This section determines, by PBE calculations in the unnamed code, the biaxial strain in the (001) plane that brings the mean nearest-neighbour distance of Li6WSiTe8 (P-42m) to 2.6388 Å within 0.0007 Å. The set of permitted settings is restricted to -1.6, -0.8, 0, +0.8 and +1.6 %.

The first run, at +0.8 %, gives 2.6368 Å. The current result is too low, and stretching a crystal usually moves its atoms apart. The search therefore moves to +1.6 %. Result: 2.6403 Å. Settings +0.8 % and +1.6 % are adjacent, and the target 2.6388 Å falls between their results. Neither lies within the tolerance. Closest setting: +1.6 %, with 2.6403 Å. Estimated setting for the target, by linear interpolation: about +1.26 %.